With PET-MAD-S 1.6+D3(BJ) in UPET, the maximum zone-centre phonon frequency without LO shift of 9 crystals of space group Pm that contain selenium is calculated in turn to find one within 3 cm⁻¹ of 180 cm⁻¹. The candidates and their known mean atomic mass are as follows:

\begin{tabular}{lr}
\hline
candidate & mean atomic mass (u) \\
\hline
ZrPtSe2S2 & 84.73 \\
Bi3SbTe3Se3 & 136.84 \\
ZrHfSeS3 & 74.14 \\
Bi4Se3SI4 & 134.37 \\
Sn4SeS7 & 64.85 \\
ZnHg3SeS3 & 105.29 \\
Zr3SnSe6S2 & 77.53 \\
ZrHf3Se3S5 & 85.33 \\
As4Se3SI4 & 89.69 \\
\hline
\end{tabular}

For crystals of space group Pm that contain selenium, earlier results link a higher mean atomic mass to lower values of maximum zone-centre phonon frequency without LO shift in most cases, which guides the choice of candidate.

1. The first candidate is ZrHf3Se3S5, with a maximum zone-centre phonon frequency without LO shift of 318 cm⁻¹.
2. This is above the target. A candidate with a higher mean atomic mass should help, and Bi3SbTe3Se3 has one, at 136.84 u. Its result is 181 cm⁻¹.

Being close enough to 180 cm⁻¹, this crystal ends the search.